We looked for the biaxial strain in the (001) plane at which the volume per atom of FeN (zinc blende) comes to 9.559 Å³, give or take 0.004 Å³. All runs were done with PBE in CP2K 2026.2. The available runs cover 0, +0.5, +1 and +1.5 %, and nothing in between or beyond.

We start at 0 %, which gives 9.474 Å³. So far the result is too low. We know that stretching a crystal usually gives it more volume, so the search moves to +1 %. That run gives 9.529 Å³. A linear estimate from the last two runs points to about +1.55 %. We use +1.5 %, the closest setting available, and get 9.558 Å³. With 9.558 Å³ at +1.5 %, the target of 9.559 Å³ is met after three runs.